The aim is to find, among 11 crystals that contain oxygen, one with an elastic constant C33 of 67.84 GPa, within 8.00 GPa. Candidates are calculated one by one with PBE+D3(BJ) in Quantum ESPRESSO.

The table lists the volume per atom of every candidate, taken from earlier calculations.

| candidate | structure | volume per atom (Å³) |
|---|---|---|
| LiInO2 | P4/nmm | 11.477 |
| ZnH2O2 | P-3m1 | 8.145 |
| BiBrO | P4/nmm | 20.897 |
| LiPO3 | R3m | 15.577 |
| Li2MgO2 | P-3m1 | 8.290 |
| BiIO | P4/nmm | 24.415 |
| TlSbO2 | P4mm | 18.682 |
| AlGaO3 | R3m | 10.395 |
| SnO2 | CdI2 type | 13.689 |
| BiClO | P4/nmm | 18.619 |
| Ge2CO2 | I-4m2 | 12.204 |

In earlier results for crystals that contain oxygen, the elastic constant C33 is mostly lower when the volume per atom is larger. This is used to choose the next candidate.

First calculated: Ge2CO2, at 40.41 GPa. This is too low, so the next candidate has a smaller volume per atom: AlGaO3, with 10.395 Å³. It gives 71.13 GPa. This is the crystal sought, and the search ends.